Which of 8 antimony-doped crystals has a substitution energy of 1.0 eV within 0.1 eV? Candidates are calculated one at a time with PBEsol in VASP 6.6.1. Known distances to the site's neighbours of the candidates, from earlier calculations, are as follows.

```
candidate   crystal structure                             defect  mean distance to neighbours (Å)
Mg8SiGe3                Pm-3m         Sb-doped, cell of 24 atoms                            2.911
ZrTi2Pb3O9                 Pm         Sb-doped, cell of 30 atoms                            2.123
LaMg4Si3               P4/mmm         Sb-doped, cell of 32 atoms                            2.873
Ni3Sn2S2                 R-3m         Sb-doped, cell of 28 atoms                            2.737
MoTeS                       –  Sb-doped, sheet, cell of 36 atoms                            2.762
TiS2                 I4_1/amd         Sb-doped, cell of 24 atoms                            2.552
ZnSiH2O4                   Pm         Sb-doped, cell of 32 atoms                            2.136
Al2GaIn2P5                R3m         Sb-doped, cell of 30 atoms                            2.607
```

For antimony-doped crystals, earlier results show that those with a larger distance to the site's neighbours mostly have a lower substitution energy. The next candidate is chosen on this basis.

Starting with Sb-doped Mg8SiGe3, the calculated substitution energy is 0.1 eV.

Since the value falls short of the target, Sb-doped MoTeS is chosen next for its smaller distance to the site's neighbours of 2.762 Å. Result: 1.0 eV.

This crystal satisfies the requirement, so no further candidates are checked. Total: two runs.